**Effect of biaxial strain in the (11-20) plane on the maximum zone-centre phonon frequency without LO shift of CaMg2BiP (P3m1)**

The question is which biaxial strain in the (11-20) plane brings the maximum zone-centre phonon frequency without LO shift of CaMg2BiP (P3m1) to 288.81 cm⁻¹, within 1.00 cm⁻¹. It is answered with PBEsol in VASP. Values are available at 0, +1.2, +2.4 and +3.6 %. Other settings have no entries.

At 0 %, the first run gives 291.79 cm⁻¹. The first result, from an end setting, was too high. Settings on one side are all that is left. We try +2.4 % next. The result is 279.85 cm⁻¹. The results at 0 % and +2.4 % bracket the target. We run at +1.2 %, which lies between them, and get 285.50 cm⁻¹. No setting meets the target. 0 % and +1.2 % are neighbours, and the target of 288.81 cm⁻¹ lies between their results. Neither result is within the tolerance. The closest is 0 %, with 291.79 cm⁻¹. A straight line between the two results reaches 288.81 cm⁻¹ at about +0.6 %.